Which of 10 crystals with the cubic Laves structure has a maximum zone-centre phonon frequency without LO shift within 8.00 cm⁻¹ of 255.60 cm⁻¹? Candidates are calculated one by one with PBEsol in CP2K.

The mean nearest-neighbour distance of each candidate is known from earlier calculations and is listed below.

```
candidate	mean nearest-neighbour distance (Å)
CaPd2	2.857
ZrAl2	2.796
YAl2	2.928
ZrCd2	2.971
ZrNi2	2.571
CaGa2	2.932
ScNi2	2.548
LuAl2	2.874
CaIn2	3.215
HfNi2	2.556
```

The candidates are crystals with the cubic Laves structure. For such crystals with the cubic Laves structure, earlier results link a larger mean nearest-neighbour distance with a lower maximum zone-centre phonon frequency without LO shift in most cases. The choice relies on this link.

Starting with CaPd2, the result is 266.70 cm⁻¹.

The result is too high, so the next candidate has a larger mean nearest-neighbour distance: LuAl2, at 2.874 Å. It gives 427.84 cm⁻¹.

Contrary to the expected trend, LuAl2 moved the value away from the target. The mean nearest-neighbour distance is therefore not the only factor, and the search goes on. To bring the value down, CaIn2 is calculated next, with a larger mean nearest-neighbour distance of 3.215 Å. It yields 194.94 cm⁻¹.

Below target. Next is ZrCd2, chosen for its smaller mean nearest-neighbour distance (2.971 Å), with the result 251.67 cm⁻¹.

With this result the target of 255.60 cm⁻¹ is met, and the search stops after four runs.